This workflow looks for the strain along [001] under uniaxial stress that brings the density of LuSc2N3 (Immm) to 6.953 g/cm³, with a tolerance of 0.005 g/cm³. The calculations use PBE in VASP 6.6.1. Calculations are possible at 0, +0.8, +1.6 and +2.4 %. Settings in between these values are not covered.

A first run is made at +1.6 %. It gives 6.880 g/cm³. The current result is too low. Since stretching a crystal usually lowers its density, the next setting is chosen on the side that corrects this, which is 0 %. It gives 6.950 g/cm³. This result is within the tolerance, so the search ends here.